Crystals that contain copper: search by formation energy

The goal is a formation energy of -0.911 eV/atom, within 0.050 eV/atom, among 11 crystals that contain copper. We calculate candidates one by one with r2SCAN in the unnamed code. We start from the mean atomic mass, already known for all candidates:

```
candidate	structure	mean atomic mass (u)
Al5CuSe8	F-43m	59.3
TiCu4Ru	F-43m	67.2
Ga2CuAgTe2S2	C2	78.8
Mg2AlCuSe4	I-42m	56.9
Cu5Ag3	I4/mmm	80.2
NiCu2Pd3Sn2	Pmmm	92.8
Na6CuAuO4	Cmmm	38.5
LiNiCu2	P4/mmm	48.2
TaCu5RhMo	Amm2	87.2
LiCu2P2	I4/mmm	39.2
BeCu2GeTeSe3	P1	71.7
```

We choose candidates using a trend from earlier results for crystals that contain copper: where the mean atomic mass is higher, the formation energy is mostly higher.

Our first calculation, for Mg2AlCuSe4, yields -1.095 eV/atom. We need a higher result, so we take TiCu4Ru, with a higher mean atomic mass of 67.2 u. The calculation gives -0.045 eV/atom. From the last two points, a straight line gave about 58.7 u for the mean atomic mass at the target. Al5CuSe8, with 59.3 u, was nearest among those left and gave -0.907 eV/atom. This crystal meets the target of -0.911 eV/atom, so the search ends after three runs.